Here's the question. At what biaxial strain in the (001) plane does the density of TaNbAl6 (P4/mmm) reach 5.78 g/cm³, within 0.01 g/cm³? We answer it with PBEsol calculations in GPAW. The choices are -1, -0.5, 0, +0.5 and +1 %. Those are the only settings we can run.

We start at +0.5 %. That gives 5.73 g/cm³. Our value is too low. Because stretching a crystal usually lowers its density, the next step is -0.5 %. It gives 5.82 g/cm³.

Put a straight line through those two points. The target sits at roughly -0.06 %. We run 0 %, the nearest setting, and get 5.78 g/cm³. That is within the tolerance. We stop here.